Search among crystals of space group Pm for a target longitudinal speed of sound

Which of 10 crystals of space group Pm has a longitudinal speed of sound of 6.576 km/s, within 0.100 km/s? The longitudinal speed of sound is calculated for one candidate at a time, with PET-OMat-S in UPET. The mean nearest-neighbour distance of each candidate, known from earlier calculations, is listed in the following table.

```
candidate	mean nearest-neighbour distance (Å)
Cr3Ru3P2	2.3500
Y2ScIn5N8	2.3276
Ga2In2SbAs3	2.5672
CoNi3Pt4Si8	2.3415
Bi3Sb	3.0521
SiGeSn3	2.6256
Zr3Hf3C2N4	2.2805
CoNi2PtSi2Ge2	2.3412
Al2AsP	2.4138
Zr2Ni4PdIrSi8	2.3817
```

Earlier results for crystals of space group Pm show that those with a larger mean nearest-neighbour distance mostly have a lower longitudinal speed of sound. This was used to guide the choice of candidates.

The first candidate is Ga2In2SbAs3, and its longitudinal speed of sound comes out as 4.033 km/s.

Since the value is too low, a candidate with a smaller mean nearest-neighbour distance is chosen. Zr3Hf3C2N4 (2.2805 Å) gives 6.571 km/s.

The target 6.576 km/s is thereby met, so this crystal was taken as the one looked for.